Finding a crystal with a set transverse speed of sound among crystals of space group P3m1

Using PET-OMat-S in UPET, we calculate the transverse speed of sound of 12 crystals of space group P3m1 one by one until a value of 5.03 km/s, within 0.07 km/s, turns up.

The mean atomic mass of each candidate is already known and listed below:

```json
[
  {"candidate": "TiV3Al2C2", "mean atomic mass (u)": 34.83},
  {"candidate": "Al4In4AsN7", "mean atomic mass (u)": 46.26},
  {"candidate": "Zn5CdSe2S4", "mean atomic mass (u)": 60.46},
  {"candidate": "MgCdHgS3", "mean atomic mass (u)": 72.25},
  {"candidate": "Al6Ni2CuPt", "mean atomic mass (u)": 53.79},
  {"candidate": "In3NiAg", "mean atomic mass (u)": 102.20},
  {"candidate": "Mn2Cd4Se3S3", "mean atomic mass (u)": 74.38},
  {"candidate": "Al3CoNiRu", "mean atomic mass (u)": 49.94},
  {"candidate": "CoCuPdSn", "mean atomic mass (u)": 86.90},
  {"candidate": "ZrNb2Mo3N6", "mean atomic mass (u)": 54.08},
  {"candidate": "MnFe2Co7", "mean atomic mass (u)": 57.92},
  {"candidate": "Nb3Co2NiSi3", "mean atomic mass (u)": 59.95}
]
```

For crystals of space group P3m1, earlier results show that the transverse speed of sound is mostly lower where the mean atomic mass is higher. We let this guide the search.

For Mn2Cd4Se3S3, the first crystal calculated, the transverse speed of sound is 1.81 km/s. The result is below the target, which points to a crystal with a lower mean atomic mass. For TiV3Al2C2, with a mean atomic mass of 34.83 u, the value obtained is 5.03 km/s. The value is within the tolerance, so the search ends with this crystal after two runs.